Selecting by ionisation energy among films that contain indium

In this section I look among 13 films that contain indium for one whose ionisation energy is 5.700 eV, to within 0.040 eV. Each candidate was calculated in turn with PBE+D3(BJ), using CP2K. Before these calculations, I relaxed the structures with a different method, PBE. Earlier calculations provide the band gap of every candidate, and I collect them here.

| candidate | crystal structure | film | band gap (eV) |
|---|---|---|---|
| GaInAs2(11-20) | P3m1 | 4.2 Å | 1.78 |
| GaInSbAs(11-20) | R3m | 6.6 Å | 0.23 |
| In2AsP(11-20) | R3m | 8.6 Å | 1.00 |
| AlIn2As3(11-20) | P3m1 | 4.3 Å | 1.73 |
| InP(110) | zinc blende | 10.5 Å | 1.05 |
| GaIn4Sb5(11-20) | R3m | 7.0 Å | 0.30 |
| Al2InAs2P(100) | Imm2 | 4.1 Å | 1.94 |
| Ga4InSb2As3(010) | Imm2 | 8.5 Å | 0.36 |
| Al2In3Sb3As2(100) | Imm2 | 4.4 Å | 1.05 |
| In2BAs3(11-20) | P3m1 | 8.1 Å | 0.62 |
| InAs(11-20) | wurtzite | 4.4 Å | 1.83 |
| AlIn4P5(100) | I-4 | 18.5 Å | 1.01 |
| GaInN2(100) | Pmn2_1 | 8.5 Å | 0.74 |

In earlier results for films that contain indium, the band gap and the ionisation energy have mostly risen together, a larger band gap going with a higher ionisation energy. I follow this trend in picking the next candidate.

For AlIn4P5(100), the first candidate, I obtain 4.386 eV. As the value is too low, I went on to Al2InAs2P(100), whose band gap of 1.94 eV is larger. The calculation gives 5.675 eV. I stop here, since this crystal meets the target of 5.700 eV.